Finding the pressure that sets the lattice parameter b of H5C9SClO (P-1)

This search looks for the pressure at which H5C9SClO (P-1) has a lattice parameter b of 8.4242 Å, within 0.0200 Å. Each run uses r2SCAN+D3(BJ) in the unnamed code. Runs are available only at 0, 1.5, 3 and 4.5 GPa.

The first setting is 0 GPa. It gives 8.7586 Å. So far the result is too high. Because pressure usually shortens the lattice parameters, the search moved to 1.5 GPa. That run gave 8.5365 Å.

The step went the right way. It did not reach the target, so 4.5 GPa is next. It gives 8.3402 Å. A linear estimate from the last two runs puts the target near 3.2 GPa. The closest setting is 3 GPa, which gives 8.4123 Å. This is within the tolerance of the target, so the search stops.